At what biaxial strain in the (010) plane does the band gap of Si3Ge3N8 (C2) come to 3.050 eV, within 0.020 eV? Calculations with PBEsol in Quantum ESPRESSO provide the answer. Only a fixed set of settings could be run, namely -2, -1, 0, +1 and +2 %.

My first calculation was made at 0 % and gave 2.927 eV.

The value was too low. Since one run alone does not indicate the direction, a second run followed at -2 %, giving 3.044 eV. With this value inside the tolerance, I ended the search, having made two runs.